GeS (single layer): biaxial strain in its plane required for a specified ionisation energy

For GeS (single layer), the biaxial strain in its plane is varied until the ionisation energy reaches 4.99 eV within 0.01 eV. All runs use PBE in GPAW. Runs are available only at the following settings: -0.5, 0, +0.5 and +1 %.

At 0 %, the first run yields 5.05 eV. The value is above the target, and the direction is not yet known. A second run is made at −0.5 %, giving 4.99 eV. This is within the tolerance of the target, and the search ends after two runs.